The question addressed was at which biaxial strain in the (0001) plane the in-plane stress of Y (hcp) attains −0.86 GPa, within 0.20 GPa. It was answered by rSCAN calculations performed with GPAW 26.7.0. Only the settings -2, -1, +1 and +2 % can be used for the runs.

Initially, +2 % was used, and 1.75 GPa was obtained. A value that is too high has been obtained up to this point. Since more stretching needs more tensile stress, the setting −1 % is selected next, and the result is −0.93 GPa. The target of −0.86 GPa is thus met within the tolerance, and the search is ended after two runs.